### Search for the biaxial strain in the (001) plane that gives NdRh3C (Pm-3m) the wanted strain normal to the plane

The aim is to find the biaxial strain in the (001) plane at which NdRh3C (Pm-3m) has a strain normal to the plane of 1.726 % (within 0.200 %), using r2SCAN calculations carried out with VASP 6.6.1. At -1.5, -0.75, +0.75 and +1.5 %, and at no other setting, runs could be performed.

The search begins at +1.5 %, where the result is -1.512 %. The value obtained so far is too low. Since a crystal that is stretched in a plane usually gets thinner across it, the next run uses -0.75 %, which gives 0.830 %. Next, -1.5 % is chosen as the available setting nearest to -1.61 %, where a straight line through the last two results meets the target. It gives 1.710 %. That is close enough to 1.726 %, and the search concludes after three runs.